### Screening crystals of three elements for a chosen effective electron mass

Here is a search problem. Which of these 9 crystals of three elements has an effective electron mass of 1.230 mₑ to within 0.020 mₑ? We answer it with GPAW at the r2SCAN level, one candidate after another.

From earlier calculations we already know the band gap of every candidate:

| candidate | band gap (eV) |
|---|---|
| AlGa4As5 (R3m) | 1.13 |
| CsNa2P (Heusler) | 1.36 |
| Ga4InN5 (I-4) | 1.56 |
| GeClF (P4/nmm) | 2.80 |
| AgSbS2 (C2/c) | 1.58 |
| Ag3SBr (R32) | 0.74 |
| Cu2BrCl (P3m1) | 0.89 |
| LiBiF6 (R-3) | 3.91 |
| CaCd2As2 (P-3m1) | 0.75 |

For crystals of three elements, earlier results show the band gap and the effective electron mass mostly rising together, so a larger band gap suggests a larger effective electron mass. That guides our choice.

We start with CsNa2P, which gives 0.351 mₑ. This is too low, so a crystal with a larger band gap is chosen next: LiBiF6, with a band gap of 3.91 eV. It gives 1.226 mₑ. That matches the target of 1.230 mₑ, so the search ends with this crystal.